# Searching crystals that contain phosphorus for a target density of states near the Fermi level

We look for a crystal with a density of states near the Fermi level of 0.61 states/eV per atom, give or take 0.02 states/eV per atom, among 14 crystals that contain phosphorus. Each candidate is calculated in turn with r2SCAN+rVV10 in VASP. The crystal structures had been relaxed with PBE+D3(BJ) before these calculations.

The mean atomic mass is known beforehand for all candidates and is given in the following table.

| candidate | structure | mean atomic mass (u) |
|---|---|---|
| AlPN2 | P-6m2 | 21.49 |
| TaPF | P3m1 | 76.97 |
| ScNbPS2 | R3m | 46.59 |
| Ga4As2PN | Pmm2 | 59.21 |
| NbSbP2I2 | P-6m2 | 88.40 |
| Zn2HgAsP | P4mm | 87.45 |
| NbInP2I2 | P2/m | 87.25 |
| AlBPN | Pmm2 | 20.69 |
| WMoP2I2 | P-6m2 | 99.26 |
| WMoP2Cl2 | P-6m2 | 68.77 |
| ScNbPTe2 | R3m | 84.81 |
| As2P5Cl3 | Cm | 41.11 |
| AlBP2 | P-3m1 | 24.93 |
| AlP3N4 | P-6m2 | 21.99 |

Earlier results for crystals that contain phosphorus show that those with a higher mean atomic mass mostly also have a higher density of states near the Fermi level. We used this to guide the choice of candidates. The search begins with Ga4As2PN. Its density of states near the Fermi level is 0.16 states/eV per atom. The last result falls short, so we go to NbSbP2I2, where the mean atomic mass is higher (88.40 u). The calculation gives 0.60 states/eV per atom. Since this crystal meets the target, we stop here.